Which of these 9 crystals of space group R3m has a transverse speed of sound of 2.01 km/s, to within 0.06 km/s? We work through them one at a time with PET-OMat-S in UPET.

The table below lists the mean nearest-neighbour distance of each candidate, taken from earlier calculations.

| candidate | mean nearest-neighbour distance (Å) |
|---|---|
| Zn5Hg2Te6S | 2.652 |
| Si3Ge3SnC | 2.190 |
| CrCuAsI | 2.450 |
| Al3Ga2As4P | 2.453 |
| Ga3In4N7 | 2.049 |
| AlHgSbS | 2.485 |
| HgCdSe2 | 2.697 |
| Hf2Nb2N3 | 2.229 |
| AlIn4Sb2P3 | 2.611 |

Earlier results for crystals of space group R3m show that those with a larger mean nearest-neighbour distance mostly have a lower transverse speed of sound. We use this to guide the choice among the candidates.

For HgCdSe2, the first candidate, the transverse speed of sound is 1.50 km/s. Below target, so we go to AlHgSbS, whose mean nearest-neighbour distance is smaller at 2.485 Å. Result: 1.98 km/s. This is within the tolerance, so the search ends with this crystal after two runs.